### Finding the number of layers at which MoSe2 (R3m) reaches a target minimum direct gap

The question is at which number of layers the minimum direct gap of MoSe2 (R3m) reaches 1.582 eV, within 0.010 eV. This can be answered with calculations using r2SCAN+rVV10 in VASP. All structures used here come from an earlier relaxation with PBE+D3(BJ). Runs can be set up at 1, 2, 3 and 4 layers, but not at any setting other than these.

A first run at 4 layers comes out at 1.431 eV.
The first run used a setting at one end of the range, and its value came out too low. That leaves only the settings on one side, so the next run uses 2 layers. It gives 1.585 eV.
That is within tolerance of the target, so the search stops here.